The question was at which pressure the lattice parameter a of Ta2O5 (Cmmm) reaches 3.8356 Å, to within 0.0020 Å. I've tried to answer it with r2SCAN calculations in VASP 6.6.1. I should mention that I'm limited to 0, 1.5, 3, 4.5 and 6 GPa, and runs at any other setting aren't possible.

To begin with I did a run at 0 GPa and got 3.8450 Å. Because pressure usually shortens the lattice parameters, a value that is too high tells you which side of the range to search. I therefore went to 1.5 GPa and got 3.8361 Å. That falls within the tolerance, so no further runs were needed.